Reaching a chosen lattice parameter c in LaYCr2O6 (R3) by adjusting pressure

At which pressure does the lattice parameter c of LaYCr2O6 (R3) reach 13.4130 Å, within 0.0200 Å? To answer this, calculations with PET-OMat-S in UPET are run at several settings. Runs can be made at 0, 2.5, 5 and 7.5 GPa, but not at values in between or beyond these.

Starting at 5 GPa, we obtain 13.2250 Å.

The result up to this point is too low. It is known that pressure usually shortens the lattice parameters, so the setting has to be shifted accordingly, and with 2.5 GPa the calculation gives 13.3395 Å.

A linear estimate from the last two runs places the target at roughly 0.9 GPa, so the next run is at the nearest available setting, 0 GPa. It gives 13.4624 Å.

In the end, no setting qualifies. The target of 13.4130 Å falls between the results for the adjacent settings 0 GPa and 2.5 GPa, and both lie outside the tolerance. The closest result belongs to 0 GPa, namely 13.4624 Å, and linear interpolation between the two indicates that the target would be met at about 1.0 GPa.